The aim here is to find the strain along [100] under uniaxial stress at which the density of Pb2BrClF2 (P4mm) reaches 7.307 g/cm³, within 0.004 g/cm³. This is done with calculations using PET-MAD-S 1.6 in UPET 0.3.1. Calculations can only be carried out at the following settings: -3, -1.5, 0, +1.5 and +3 %.

The value at +3 %, the first setting tried, is 7.233 g/cm³. At this stage the value is too low. Since stretching a crystal usually lowers its density, the search moved to +1.5 %, and the calculation there gave 7.254 g/cm³. Since the last step was in the right direction but too small, the next run is made at 0 %. The value there is 7.275 g/cm³. The change went the right way without reaching the target. Going further, to -1.5 %, gives 7.295 g/cm³. From the last two runs, a straight line would reach the target near -2.4 %. Since the nearest available setting is -3 %, the next run uses it and gives 7.316 g/cm³. The search ends without a match. The results for -3 % and -1.5 % bracket the target of 7.307 g/cm³, but both are outside the tolerance, and there is no setting between them. The nearest result is 7.316 g/cm³, from -3 %. Drawing a straight line between the two results gives an estimate of about -2.4 % for the target.